To identify the biaxial strain in the (001) plane giving a net spin moment per atom of 2.17 μB (tolerance 0.01 μB) for MnS (rock salt), we performed PBE calculations in VASP at several settings. Runs are available at -2.4, -1.2, 0, +1.2 and +2.4 % and at no other settings.

At -1.2 %, the calculated value is 2.20 μB.

The value exceeds the target. To establish the direction of change, we ran a second calculation at -2.4 %, which yields 2.17 μB. As this falls within the tolerance, the search stops, having taken two runs in total.